## Searching crystals of space group P321 for a wanted formation energy

This entry searches 10 crystals of space group P321 for one with a formation energy of -3.33 eV/atom, allowing 0.10 eV/atom. I calculate candidates in turn with PET-MAD-S 1.6, using UPET.

Earlier calculations provide the volume per atom for all candidates, listed here.

| candidate | volume per atom (Å³) |
|---|---|
| TaNbN2 | 11.5 |
| NbAl10W | 15.5 |
| Li2SiF6 | 9.6 |
| Li2PbF6 | 11.9 |
| Na3Sc3Ag6As4P2 | 19.3 |
| TaNbCN | 11.8 |
| NaScAg2AsP | 19.0 |
| Li2SnF6 | 11.2 |
| TaNbC2 | 12.2 |
| Li2GeF6 | 10.2 |

For crystals of space group P321, earlier results suggest that a larger volume per atom mostly goes with a higher formation energy, and the choice of candidates follows this.

The first candidate is Li2GeF6, and its formation energy comes out as -2.98 eV/atom. Too high, so I pick Li2SiF6, whose volume per atom is smaller at 9.6 Å³. Its result is -3.40 eV/atom. With this, the crystal that meets the target of -3.33 eV/atom is found, and the search ends.